KF (rock salt): finding the right thickness of a film with (001) faces for a target electron affinity

We want the electron affinity of KF (rock salt) at 0.687 eV, within 0.004 eV, and need the thickness of a film with (001) faces that gets us there. Method: WC, program: GPAW. The structures used here were relaxed with PBEsol first. The available settings are limited to 5.3, 10.6, 16 and 21.3 Å, and the answer must be sought among these.

At 16 Å the first run comes out at 0.675 eV.

Below target. A second run at 10.6 Å should show the direction. It gives 0.689 eV.

That matches 0.687 eV within the tolerance. Search finished.